At which strain along [0001] under uniaxial stress does the volume per atom of PtSn3SeS7 (R3m) reach 23.15 Å³, within 0.01 Å³? This is answered with PBEsol calculations in the unnamed plane-wave code. Only the following settings can be run: -0.5, 0, +0.5 and +1 %.

At 0 % the result is 23.01 Å³. So far the result is too low. From physics we know that stretching a crystal usually gives it more volume. Following that, the next run is at +1 %, which gives 23.14 Å³. The result falls within the tolerance. No further runs are needed.